For Mg6ZnCdO8 (P2/m), we look for the biaxial strain in the (010) plane at which the density equals 4.74 g/cm³ within 0.01 g/cm³. Each run uses r2SCAN in VASP 6.6.1. We can run the calculation only at 0, +0.5, +1 and +1.5 %.

We begin at 0 % and obtain 4.77 g/cm³. The value so far is too high. Since stretching a crystal usually lowers its density, the next run moves to +1 %, which gives 4.70 g/cm³.

A linear estimate from the last two runs places the target near +0.43 %. We run at +0.5 %, the closest available setting, and obtain 4.74 g/cm³. With this value inside the tolerance, the search stops. It takes three runs in all.